# Finding the pressure that gives WTeO6 (P4/mmm) a chosen lattice parameter a

At which pressure does the lattice parameter a of WTeO6 (P4/mmm) come to 3.715 Å, within 0.004 Å? Calculations with LDA in VASP give the answer. Keep in mind that runs exist for 0, 5, 10 and 15 GPa only.

A first calculation at 15 GPa yields 3.706 Å. Given that the value is too low and that pressure usually shortens the lattice parameters, the appropriate next setting is 5 GPa. It yields 3.751 Å.

The target lies between the results at 5 GPa and 15 GPa, so the next run is at 10 GPa, between the two. It gives 3.728 Å. For the settings available, 3.715 Å cannot be hit. It lies between the results of the neighbouring settings 10 GPa and 15 GPa, and neither is within the tolerance. The nearest result is 3.706 Å, from 15 GPa. Drawing a straight line between the two gives about 13.0 GPa for the target.

The table below lists every run described above, in the order in which it was made.

| pressure (GPa) | a (Å) |
|---|---|
| 15 | 3.706 |
| 5 | 3.751 |
| 10 | 3.728 |